**Matching a target mean nearest-neighbour distance in NiBPN (P-6m2) by varying the biaxial strain in the (0001) plane**

The task is set for NiBPN (P-6m2). At which biaxial strain in the (0001) plane does its mean nearest-neighbour distance come to 1.838 Å, within 0.003 Å? Calculations with rev-vdW-DF2 in VASP are used to answer this. No settings other than -1.2, 0, +1.2 and +2.4 % can be used for the runs.

The starting point is 0 %. There, 1.818 Å is found. +1.2 % is chosen next. The reason is that the current value is too low and stretching a crystal usually moves its atoms apart. The run at +1.2 % gives 1.839 Å. With this, the tolerance is met after two runs. No further runs are made.